At which biaxial strain in the (110) plane does the volume per atom of Ag (fcc) come to 17.240 Å³? The tolerance is 0.030 Å³. Runs are done with EAM in LAMMPS. The choice is limited to -1.5, -0.75, 0, +0.75 and +1.5 %. Runs at other settings are not possible.

Starting point: -1.5 %. Result: 16.834 Å³.

The value so far is too low. It is known that stretching a crystal usually gives it more volume. So the next setting is 0 %. It gives 17.105 Å³.

By a straight line through the last two results, the target lies near +0.75 %. +0.75 % is the closest setting available. It yields 17.255 Å³.

This is within the tolerance. The search ends here.